Which biaxial strain in the (0001) plane gives NbV2N3 (P-6) a mean nearest-neighbour distance of 1.9819 Å, within 0.0010 Å? We address this with PBEsol calculations in SIESTA. Calculations are available only at 0, +0.75, +1.5 and +2.25 %.

At 0 %, the first calculation yields 1.9538 Å.

The result to date is too low. The next step follows from the fact that stretching a crystal usually moves its atoms apart. Setting +1.5 % gives 1.9724 Å.

Fitting a straight line to the last two points gives roughly +2.27 %. The nearest setting we can use is +2.25 %. It returns 1.9820 Å.

This is within the tolerance, so no further run is needed.